Target: lattice parameter c of In2Te3 (R-3m) equal to 28.836 Å, tolerance 0.030 Å. Variable: pressure. Method: rVV10. Program: the unnamed code. Runs are available only at the following settings: 0, 0.5, 1 and 2 GPa.

Run 1, at 0 GPa: 28.982 Å. The current result is too high. It is known that pressure usually shortens the lattice parameters. Accordingly, 0.5 GPa is chosen next. Result: 28.817 Å. The result agrees with the target of 28.836 Å within the tolerance. The search is complete after two runs. An interpolated estimate for reaching exactly 28.836 Å is 0.442 GPa.